**Share of Al replaced by In as a control on the Young's modulus of AlNi (CsCl type)**

The aim here is to find the share of Al replaced by In at which AlNi (CsCl type) attains a Young's modulus of 154.7 GPa, to within 4.0 GPa. The Young's modulus is computed with PET-OMAD-S in UPET. It should be kept in mind that the calculations were restricted to 0, 33.3, 66.7 and 100 %.

A first calculation at 0 % gives a value of 163.1 GPa. With the extreme setting already giving too high a value, the search can only proceed in one direction. The next run therefore uses 66.7 %, and the value it gives is 106.3 GPa.

The target lies between the results at 0 % and 66.7 %, so the next run is at 33.3 %, between the two. It gives 141.6 GPa. Between the adjacent settings 0 % and 33.3 %, the results enclose the target of 154.7 GPa, but each lies outside the tolerance, so no setting qualifies. The closest result, 163.1 GPa, comes from 0 %. A linear estimate puts the crossing at about 13 %.